# The biaxial strain in the (001) plane that gives Ga4As2PN (I-4) a chosen band gap

At which biaxial strain in the (001) plane does the band gap of Ga4As2PN (I-4) reach 0.744 eV? A deviation of 0.020 eV is allowed. The runs use rSCAN in GPAW. The crystal structures were relaxed beforehand with PBEsol. The settings at which a calculation may be performed are restricted to -1, 0, +1 and +2 %.

A first calculation at +2 % gives 0.643 eV.

An end setting was tried first, and the value was too low. The remaining settings all lie on one side of it. Next comes 0 %, which gives 0.861 eV.

A straight line through the last two runs reaches the target at about +1.1 %. The nearest available setting is +1 %. It gives 0.748 eV.

This result is within the tolerance. In total the search used three runs.